Goal: find the pressure that brings the mean nearest-neighbour distance of Tl3SbCl6 (Fm-3m) to 2.922 Å within 0.008 Å, using PBE calculations in CP2K. Runs are available only at 0, 1.5, 3 and 6 GPa.

The first run, at 0 GPa, gives 2.974 Å.

Status: the value is too high. From physics, pressure usually brings the atoms closer together. I therefore ran 3 GPa next, which returned 2.882 Å.

A linear estimate from the last two points puts the target near 1.7 GPa. I ran the closest setting, 1.5 GPa, and got 2.921 Å.

This is close enough to the target of 2.922 Å, and the search ends after three runs.